**Searching crystals of three elements for a target maximum zone-centre phonon frequency without LO shift**

The task: find one of 12 crystals of three elements whose maximum zone-centre phonon frequency without LO shift is 358.23 cm⁻¹, within 20.00 cm⁻¹. We calculate candidates one by one with r2SCAN in the unnamed code.

Earlier calculations give the volume per atom of each candidate. The table lists them.

| candidate | structure | volume per atom (Å³) |
|---|---|---|
| AuBSe2 | P3m1 | 20.3 |
| ZrHfSe4 | P-4m2 | 24.0 |
| GaBP2 | R3m | 15.8 |
| BaTiO3 | cubic perovskite | 12.7 |
| Ge2SnN4 | R3m | 11.0 |
| Ge2Se3S | C2 | 27.2 |
| GdGa3O6 | R3 | 10.7 |
| EuAlGe | P-6m2 | 23.5 |
| LiNiCu2 | P4/mmm | 11.1 |
| Hf3GeO8 | P-43m | 10.6 |
| BaCd2P2 | P-3m1 | 25.7 |
| Mg4Te3S | Cm | 30.7 |

The choice follows a trend from earlier results for crystals of three elements: a larger volume per atom mostly comes with a lower maximum zone-centre phonon frequency without LO shift.

The first candidate is BaCd2P2. Its maximum zone-centre phonon frequency without LO shift comes out as 258.36 cm⁻¹. The value falls short. We choose EuAlGe, whose volume per atom of 23.5 Å³ is smaller. The calculation yields 368.43 cm⁻¹. This is within the tolerance of the target, and the search stops after two runs.